The question here is at which share of Si replaced by C the formation energy of Si2Ge3 (Cm) reaches 0.6173 eV/atom, within 0.0300 eV/atom, and we answer it with LDA calculations in GPAW 26.7.0. Only the settings 0, 25, 50, 75 and 100 % are available for runs, so the search is limited to these.

Starting from 0 %, the result is 0.0132 eV/atom. Since the extreme setting we began with gave a value that was too low, the search could only proceed in one direction. Running 25 % next gave 0.2142 eV/atom. Fitting a straight line through the two most recent results gives about 75 %, and the nearest setting, 75 %, yields 0.4461 eV/atom. That moved in the right direction without reaching the target, so we continue to 100 % and get 0.6046 eV/atom. The result is within the tolerance, which completes the search after four runs.